We look for the pressure that gives HgO (P3_121) a shortest interatomic distance of 2.056 Å, to within 0.002 Å, using PBE in the unnamed code. The only settings we can calculate are -1, 0, 0.3, 0.7, 1.5, 5, 7.5 and 10 GPa.

Starting point 0 GPa. Result: 2.032 Å. The result lies below the target. To find out which way to go, we run at 0.7 GPa and get 2.036 Å. The linear estimate from the last two runs points to 4.20 GPa. We run at 5 GPa, the closest setting we have, and get 2.055 Å. That is within the tolerance. The search takes three runs in total.